# The band gap we want: a search through crystals that contain indium

The task is to find, among 11 crystals that contain indium, one whose band gap is 1.28 eV, within 0.05 eV. I calculate candidates one by one with r2SCAN in the unnamed plane-wave code.

The mean nearest-neighbour distance of each candidate is known from earlier calculations and appears in the table below.

```
candidate           mean nearest-neighbour distance (Å)
Ga5InAs6 (P3m1)                                   2.471
InAu6Sb (Pmm2)                                    2.907
AlIn3P2N2 (Imm2)                                  2.176
Al3Ga2InAs6 (Cm)                                  2.465
AlIn3N4 (Pm)                                      2.021
TaInO4 (P2/c)                                     1.962
In4SbP3 (Cm)                                      2.585
Al2In2BiAs3 (Amm2)                                2.562
GaInTeSe (Ima2)                                   2.694
Al3Ga2InAs6 (P31m)                                2.469
GaIn2As3 (I-4m2)                                  2.561
```

I let earlier results for crystals that contain indium guide the choice. In those, the band gap is mostly smaller where the mean nearest-neighbour distance is larger.

For TaInO4, the first candidate, the band gap comes out at 4.26 eV.

The value is too high. Next is In4SbP3, with a larger mean nearest-neighbour distance of 2.585 Å, and it gives 0.18 eV.

From the last two results, a straight line gives about 2.417 Å for the mean nearest-neighbour distance. I take Al3Ga2InAs6 (Cm) (2.465 Å), the nearest candidate left, and get 1.25 eV.

That is within the tolerance, so this is the crystal the search was for.